**Adjusting the biaxial strain in the (001) plane until GaSb (zinc blende) has the required volume per atom**

I looked for the biaxial strain in the (001) plane at which the volume per atom of GaSb (zinc blende) hits 28.7 Å³ (tolerance 0.1 Å³), using r2SCAN+D4 in VASP. Runs are only available at -2, -1, 0, +1 and +2 %.

A first run at 0 % gives 28.5 Å³. Stretching a crystal usually gives it more volume. With the current value too low, that points to +2 %, and the run there gives 29.1 Å³.

Drawing a straight line through the last two results gives about +0.7 %. At +1 %, the closest setting, the result is 28.8 Å³. That is close enough, so the search stops after three runs.